PBE calculations in VASP are used to find the biaxial strain in the (0001) plane that gives La4HfTi3O14 (R-3m) a mean nearest-neighbour distance of 2.0711 Å. A result within 0.0010 Å counts as a match. The choice of setting is limited to -3.6, -2.4, -1.2 and 0 %.

At -3.6 %, the first result is 2.0644 Å. The last result was too low. The choice of the next setting follows from the fact that stretching a crystal usually moves its atoms apart. That setting is -2.4 %. It yields 2.0707 Å. This lies close enough to the target of 2.0711 Å. The search stops after two runs.